Screening crystals of space group P3m1 for a target minimum optical phonon frequency

The question is which of 13 crystals of space group P3m1 has a minimum optical phonon frequency of 24.92 cm⁻¹, within 4.00 cm⁻¹. We calculate the minimum optical phonon frequency with PBEsol in Quantum ESPRESSO, one candidate at a time.

For each candidate, the bulk modulus is known from previous calculations, as listed below.

```
candidate  bulk modulus (GPa)
ZnCd3Te4                 43.1
HfMoN                   241.7
Al3As2P                  76.9
BaAlGeH                  51.0
GaInBP3                  87.4
ScGa2InO6               179.1
Mg3TeSeS                 45.2
Si3Sn                    73.4
Sc2AlGaN4               164.0
YScN2                   141.0
Si3PbC4                 180.4
MgHgS2                   58.4
Zn2TeS                   60.6
```

Earlier results for crystals of space group P3m1 show that those with a higher bulk modulus mostly have a higher minimum optical phonon frequency. We use this to guide the choice of candidates.

A first run for Si3Sn yields 63.72 cm⁻¹. That is too high, so the next candidate should have a lower bulk modulus. We chose Mg3TeSeS, whose bulk modulus is 45.2 GPa, and it gives 37.32 cm⁻¹. Too high. We therefore moved to a lower bulk modulus and took ZnCd3Te4, with 43.1 GPa. It yields 23.96 cm⁻¹. This is within the tolerance, so this crystal is the one sought.